Target: a maximum zone-centre phonon frequency without LO shift of 656.50 cm⁻¹ for Mg2GeSnO6 (R3), with a tolerance of 4.00 cm⁻¹. We vary the pressure and calculate each case with SevenNet-0 in SevenNet 0.13.0. Only 0, 2, 4 and 8 GPa are possible settings for a run here.

The first calculation is at 0 GPa, and it gives 628.11 cm⁻¹. The first run used a setting at the end of the range. Its result was too low. Only settings on one side remain. The next run uses 4 GPa. It gives 647.43 cm⁻¹. Good direction, not there yet. Going further to 8 GPa gives 665.82 cm⁻¹. The two neighbouring settings 4 GPa and 8 GPa give results on either side of 656.50 cm⁻¹, and both are outside the tolerance. 4 GPa is the nearer of the two, with 647.43 cm⁻¹. If we connect the two results with a straight line, it meets 656.50 cm⁻¹ at about 6.0 GPa.